At what biaxial strain in the (0001) plane does the density of MnNiO3 (R-3) reach 5.952 g/cm³, within 0.007 g/cm³? We answer this with calculations using PBEsol in GPAW 26.7.0. Only the following settings are available for runs: -0.8, 0, +0.8 and +1.6 %.

We begin at 0 % and obtain 5.901 g/cm³.

Here stretching a crystal usually lowers its density. With the value so far too low, that places the next run at -0.8 %, and the result there is 5.954 g/cm³. We have reached the target of 5.952 g/cm³ within the tolerance, which ends the search.